The lattice parameter b of SiSnSe2S2 (single layer) is to reach 6.489 Å within 0.001 Å. The share of Se replaced by Te needed is found by calculations with PET-MAD-S 1.6 in UPET. Runs are possible only at 0, 25, 50, 75 and 100 %.

At 25 % the value is 6.328 Å. The result is too low, but a single run does not give the direction. At 50 %: 6.486 Å.

The step helped but not enough. Continuing to 75 % gives 6.489 Å. The search is complete after three runs, as this result lies within tolerance.